Calculations with rev-vdW-DF2 in CP2K are used to find the strain along [001] under uniaxial stress at which TaWCN (Pmm2) has a volume per atom of 10.80 Å³, to within 0.01 Å³. Calculations are available for -1.5, 0, +1.5 and +3 % only.

The search is started at 0 %, which gives 10.62 Å³.

So far the value is too low. +3 % is tried next, since stretching a crystal usually gives it more volume. It gives 10.80 Å³. This result lies within the tolerance, so no further runs are made.